This section searches 13 films with (11-20) faces for a density of states near the Fermi level of 0.575 states/eV per atom, with a tolerance of 0.030 states/eV per atom. The density of states near the Fermi level of each candidate is computed in turn with the unnamed code at the PBEsol level. The following table gives the mean nearest-neighbour distance of every candidate. These values come from earlier calculations.

| candidate | crystal structure | film | mean nearest-neighbour distance (Å) |
|---|---|---|---|
| Mo2O3(11-20) | R-3c | 9.3 Å | 2.01 |
| Ta10C3S5N2(11-20) | – | 8 Å, N at the surface | 2.22 |
| ZnAl3C3(11-20) | R3m | 6.8 Å | 1.95 |
| TiV3Al2C2(11-20) | P3m1 | 4.4 Å | 2.12 |
| HfWN2(11-20) | P-6m2 | 4.4 Å | 2.08 |
| MnFeNiPt(11-20) | R3m | 5.3 Å | 2.43 |
| RuO3(11-20) | P6_322 | 11.8 Å | 1.82 |
| RuMo(11-20) | WC type | 4.1 Å | 2.52 |
| NbN(11-20) | WC type | 7.3 Å | 2.13 |
| MoGeC2(11-20) | P3m1 | 8.0 Å | 1.94 |
| TiNbAl2Ru4(11-20) | R-3m | 6.4 Å | 2.55 |
| Re3N(11-20) | P-6m2 | 7.0 Å | 2.18 |
| HfNbCN(11-20) | R3m | 7.9 Å | 2.12 |

Earlier results for films with (11-20) faces show that those with a larger mean nearest-neighbour distance mostly have a higher density of states near the Fermi level. This was used to guide the choice.

The first candidate is HfNbCN(11-20), with a density of states near the Fermi level of 0.419 states/eV per atom. The value is below the target, and Re3N(11-20), with a larger mean nearest-neighbour distance of 2.18 Å, is tried next. It gives 0.781 states/eV per atom. A straight line through the last two results puts the target at a mean nearest-neighbour distance of about 2.15 Å. Of the candidates left, NbN(11-20) comes nearest, with 2.13 Å, and it gives 0.575 states/eV per atom. With this result the search is complete: this crystal is the one required.